### Finding the biaxial strain in the (11-20) plane that gives NbTe (NiAs type) the wanted Fermi velocity

Target for NbTe (NiAs type): a Fermi velocity of 3.934 ×10⁵ m/s, within 0.040 ×10⁵ m/s. I change the biaxial strain in the (11-20) plane and calculate each setting with r2SCAN in VASP. My runs have to be done at one of -1, 0, +1 and +2 %.

Run 1 at 0 %: 4.176 ×10⁵ m/s. That is too high, and one run does not tell me which way to go, so I made a second run at +1 %. It gives 3.915 ×10⁵ m/s. This is within tolerance, so the search ends after two runs.